Matching a target volume per atom within a set of crystals of space group Pmn2_1 that contain oxygen

The task is to find, among 14 crystals of space group Pmn2_1 that contain oxygen, a crystal with a volume per atom of 14.80 Å³ within 0.20 Å³. We calculate one candidate after another with SevenNet-l3i5, using SevenNet. The table below lists the known mean atomic mass of each candidate.

| candidate | mean atomic mass (u) |
|---|---|
| Ca2Zr2SO5 | 37 |
| TiSiO4 | 23 |
| BaSrZr2O6 | 50 |
| CdSiO3 | 38 |
| InHO2 | 37 |
| SiGeO4 | 27 |
| CuSiO3 | 28 |
| CdSO4 | 35 |
| ZrGeO4 | 38 |
| HgSO4 | 49 |
| CuSO4 | 27 |
| ZnBeO2 | 27 |
| SrTi2PbO6 | 49 |
| SnSiO4 | 35 |

The choice follows a trend from earlier results. In crystals of space group Pmn2_1 that contain oxygen, the volume per atom is mostly larger when the mean atomic mass is higher. For the first candidate, SnSiO4, we obtain 10.19 Å³. With the result below the target, we turn to a higher mean atomic mass. The candidate BaSrZr2O6 has a mean atomic mass of 50 u and gives 14.88 Å³. The search stops here, after two runs, because this crystal meets the target closely enough.